Finding the biaxial strain in the (001) plane that gives ZrSO (P4/nmm) a chosen volume per atom

In this search, the setting that changes is the biaxial strain in the (001) plane, and the goal is a volume per atom of 13.62 Å³ for ZrSO (P4/nmm), within 0.03 Å³. All runs use PBE in VASP 6.6.1. It helps to keep in mind that the calculations cover just -1.5, -0.75, 0, +0.75 and +1.5 %, and nothing beyond these settings.

A first calculation at 0 % yields 13.89 Å³. It is known that stretching a crystal usually gives it more volume. Because the result obtained so far is too high, the next run uses −1.5 %, and it yields 13.64 Å³. This result is within the tolerance, which brings the search to an end.